The aim is to find the strain along [0001] under uniaxial stress at which SiC (R3m) has a mean nearest-neighbour distance of 1.883 Å, to within 0.002 Å. Calculations were performed with PET-OMat-S using UPET 0.3.1. Results exist for the settings -3.6, -2.4, -1.2 and 0 % only. Intermediate settings were not computed.

The first run, at -3.6 %, gives 1.853 Å. As stretching a crystal usually moves its atoms apart, and the value obtained so far was too low, the search continued with -1.2 %. The result was 1.882 Å. With this result the target of 1.883 Å is met within the tolerance, and the search ends.